**Setting the electronic permittivity of KI (rock salt) by share of I replaced by Cl**

The aim is the share of I replaced by Cl at which the electronic permittivity of KI (rock salt) comes to 2.49, within 0.03. The runs use PBEsol in VASP 6.6.1. Calculations are available only at 0, 25, 50, 75 and 100 %.

The search starts at 0 %, which gives 2.95. The opening run, at an extreme setting, gave too high a value. That leaves settings on a single side. Next is 50 %, with a result of 2.65. Drawing a straight line through the last two points puts the target near 77 %. At 75 %, the nearest available setting, the value is 2.51. The result lies close enough to 2.49, within the tolerance, and the search is complete.